The question addressed is which of 13 crystals of three elements has a Debye temperature of 197 K, within 10 K. The Debye temperature is calculated one candidate at a time with PET-OMAD-S in UPET.

The volume per atom of each candidate, as known from earlier calculations, is listed in the following table.

```
candidate          volume per atom (Å³)
Sc2Al3Ga (R-3m)                  17.429
Al6As5P (P3m1)                   22.466
CdHg2S3 (I-4m2)                  25.117
ZrPt2Si2 (I4/mmm)                15.713
TaSiBi (P4/nmm)                  19.210
SrCd2Ge2 (I4/mmm)                23.238
Zn3CdO4 (Pm-3m)                  10.692
HgCdTe2 (R3m)                    34.449
K4ICl3 (Pm-3m)                   34.252
InAg6Au (P4/mmm)                 17.188
Cd3HgTe4 (P-4m2)                 34.357
Al4NiOs3 (Im-3m)                 13.068
SrCaO2 (P4/mmm)                  15.298
```

In choosing candidates, use is made of earlier results for crystals of three elements, in which a lower Debye temperature was mostly found where the volume per atom was larger.

A first calculation was made for TaSiBi, giving 301 K.

The last result lies above the target, which points to a crystal with a larger volume per atom. CdHg2S3, at 25.117 Å³, produces 172 K.

The linear estimate based on the last two results is a volume per atom of about 23.972 Å³. Since SrCd2Ge2, with 23.238 Å³, comes nearest among the remaining candidates, it was chosen, and 191 K was found.

The result matches the target, 197 K, and this crystal is accepted. The search is completed after three runs.